At which strain along [110] under uniaxial stress does the band gap of SiO2 (rutile) reach 5.23 eV, within 0.02 eV? Calculations with PBEsol in VASP can answer this. Runs were possible at a fixed set of settings only. These were -2, -1, 0, +1 and +2 %.

The search begins at 0 %, with a result of 5.32 eV. The result is above the target. We need a second point to learn the direction. At +2 %, we get 5.13 eV. A linear estimate puts the target at roughly +0.9 %. We try +1 %, the nearest setting, and get 5.22 eV. This is close enough to the target of 5.23 eV. The search stops after three runs.